The aim is to identify which of 14 films with (110) faces that contain nitrogen has a minimum direct gap of 1.6 eV, within 0.1 eV. The minimum direct gap is calculated for one candidate at a time, using PBEsol in the unnamed plane-wave code. Values of the mean nearest-neighbour distance from earlier calculations are available for each candidate and are shown in the table below.

```
candidate        crystal structure                     film  mean nearest-neighbour distance (Å)
Sc4InN5(110)                  C2/m                   12.1 Å                                 2.11
AlN(110)               zinc blende                   13.9 Å                                 1.86
In2AsN(110)                      –    9 Å, N at the surface                                 2.29
Cd2Ge2As3N(110)                  –    8 Å, N at the surface                                 2.21
GaN(110)               zinc blende                    8.0 Å                                 1.90
Si2N2O(110)                 Cmc2_1                    9.4 Å                                 1.65
GaAlN2(110)                 P4/mmm                   12.4 Å                                 2.05
YSc2N3(110)                 I4/mmm                    4.6 Å                                 2.15
Ga2InN3(110)                     –  10 Å, In at the surface                                 1.96
ScN(110)               zinc blende                    8.6 Å                                 2.04
Ba3ZnN2O(110)               P4/mmm                   11.5 Å                                 2.24
YScInN3(110)                  I4mm                    4.7 Å                                 2.21
ScGa2N3(110)                     –  10 Å, Sc at the surface                                 1.95
LiGe2N3(110)                Cmc2_1                    4.8 Å                                 1.82
```

Previous calculations on films with (110) faces that contain nitrogen show a tendency for the minimum direct gap to be smaller when the mean nearest-neighbour distance is larger. This tendency informs the choice of the next candidate. For Ga2InN3(110), the first crystal considered, the calculation gives 0.2 eV. As the result is too low, a candidate with a smaller mean nearest-neighbour distance is taken next. For Si2N2O(110) (1.65 Å), the calculation gives 3.9 eV. The target has been exceeded, which calls for a larger mean nearest-neighbour distance. The next candidate is ScGa2N3(110), with 1.95 Å, and the result is 1.2 eV. From the last two results, a linear estimate indicates a mean nearest-neighbour distance of approximately 1.91 Å. The next candidate is therefore GaN(110) (1.90 Å), with the result 1.7 eV. This crystal meets the criterion, and no further candidates need to be examined.